We search for the share of Si replaced by W that brings the density of SiC (zinc blende) to 11.181 g/cm³ within 0.400 g/cm³, using revPBE in Quantum ESPRESSO 7.5. Runs are available at 0, 25, 50, 75 and 100 % and at no other setting.

The search begins at 75 %, which gives 10.449 g/cm³.

This is too low, and one run does not show which way to go, so we try 100 % next. It gives 12.447 g/cm³. Between 75 % and 100 %, two adjacent settings, the result passes through 11.181 g/cm³. Neither setting comes within the tolerance, and the search ends here. 75 % lies closest with 10.449 g/cm³. A straight line through both results meets the target at about 84 %.